The search covers 12 crystals of space group R3m. Band gap is calculated successively with optB88-vdW in SIESTA 5.4.2 until a value within 0.09 eV of 0.37 eV is found. Before the property calculations, each structure was relaxed with PBE.

The candidates and their known mean atomic mass:

| candidate | mean atomic mass (u) |
|---|---|
| LiGaSe2 | 58.7 |
| ScZnGaO4 | 34.9 |
| LuAuPF | 105.5 |
| LiGaS2 | 35.2 |
| Ga4InN5 | 46.4 |
| LiAlS2 | 24.5 |
| ZnAlGaO4 | 32.3 |
| Ga3InSb4 | 101.4 |
| BaSrTi2O6 | 41.7 |
| TiMoCN | 42.5 |
| LiInS2 | 46.5 |
| Al5Sb2P3 | 47.1 |

For crystals of space group R3m, earlier results indicate that the band gap is mostly smaller where the mean atomic mass is higher. Candidates are selected accordingly.

For LiInS2, the first candidate, the calculation gives 0.61 eV.

Above target. A candidate with a higher mean atomic mass is taken: LiGaSe2, mean atomic mass = 58.7 u, giving 0.00 eV.

Fitting a straight line to the last two points gives a mean atomic mass of about 51.3 u. Al5Sb2P3, at 47.1 u, is the nearest match left. It yields 0.50 eV.

No untried candidate has a mean atomic mass in the interval from 47.1 u to 58.7 u, which is where the results so far and the search rule place the wanted crystal. The search therefore ended without finding it. The closest result was 0.50 eV, obtained for Al5Sb2P3.